This search looks among 12 crystals of the Cu3Au type for one with a minimum optical phonon frequency of 132 cm⁻¹, within 6 cm⁻¹. Candidates are calculated one by one with PBEsol in GPAW. Earlier calculations report the mean nearest-neighbour distance for all candidates. The values are collected in the following table.

```
candidate  mean nearest-neighbour distance (Å)
FePt3                                   2.7312
Sr3Ca                                   4.1131
AgW3                                    2.8064
Zn3Sn                                   2.9057
FeNi3                                   2.4712
ZnAg3                                   2.8277
AuPt3                                   2.8031
CaBi3                                   3.4769
Fe3Ni                                   2.4758
CrIr3                                   2.6701
MgPd3                                   2.7636
VPt3                                    2.7385
```

Among crystals of the Cu3Au type, a larger mean nearest-neighbour distance mostly goes with a lower minimum optical phonon frequency. This follows from earlier results and guides the search.

1. First, Fe3Ni is calculated. The result is 223 cm⁻¹.
2. The value exceeds the target. CaBi3, whose mean nearest-neighbour distance is larger at 3.4769 Å, is calculated next. It gives 62 cm⁻¹.
3. A straight line through the last two points suggests a mean nearest-neighbour distance of about 3.0416 Å. The candidate left that comes nearest is Zn3Sn, with 2.9057 Å. It gives 26 cm⁻¹.
4. The result for Zn3Sn moved away from the target, against the rule of thumb. So the mean nearest-neighbour distance is not all that counts. The search goes on. Since the value is too low, we move to a smaller mean nearest-neighbour distance. The candidate is FePt3 (2.7312 Å), which gives 110 cm⁻¹.
5. A straight line through the last two results puts the target at a mean nearest-neighbour distance of about 2.6855 Å. Of the candidates left, CrIr3 comes nearest, with 2.6701 Å. It gives 127 cm⁻¹.

The result is close enough to the target of 132 cm⁻¹. This crystal is the answer, found after five runs.